At what pressure does the volume per atom of Mg2Zn5O7 (R3m) come to 10.79 Å³, within 0.05 Å³? This is answered by calculations with LDA, carried out in CP2K. The settings covered by the runs are 0, 4, 8, 12 and 16 GPa. No other settings can be checked with this data.

A first run is made at 0 GPa. It gives 11.58 Å³. At this point the value is too high. The search continues on the side given by the fact that pressure lowers the volume per atom, which leads to 8 GPa and a result of 11.03 Å³.

A straight line through the last two runs reaches the target at about 11.5 GPa. The nearest available setting is 12 GPa, which gives 10.80 Å³. That lies close enough to the target of 10.79 Å³, so no further runs are needed.